To identify which of 11 crystals that contain indium reaches a formation energy of -1.9295 eV/atom, within 0.0500 eV/atom, the candidates are calculated in turn with PBEsol in CP2K.

For every candidate, the mean atomic mass is already available, as listed below.

| candidate | mean atomic mass (u) |
|---|---|
| RbIn6Ag4 (P-6m2) | 110 |
| MgZn3In6Cd6 (P1) | 99 |
| YSc2In2N5 (R3m) | 48 |
| Sc6InSnB2 (Fm-3m) | 52 |
| Al2GaIn3Sb6 (C2) | 100 |
| InNi4Ge3 (Im-3m) | 71 |
| In8CoCuPd2 (I4/mmm) | 104 |
| Cs2InAgBr6 (P4/mmm) | 97 |
| NaInO (P4/mmm) | 51 |
| VInO3 (Pnma) | 43 |
| LiInCuAu (F-43m) | 96 |

Earlier results for crystals that contain indium show that a higher mean atomic mass mostly goes with a higher formation energy. This is used to guide the choice. As the first candidate, RbIn6Ag4 is calculated, and its formation energy comes out as -0.0871 eV/atom. This is too high, so a crystal with a lower mean atomic mass is taken next: VInO3, with 43 u. It gives -1.9209 eV/atom. This crystal is therefore the one sought, and the search is ended.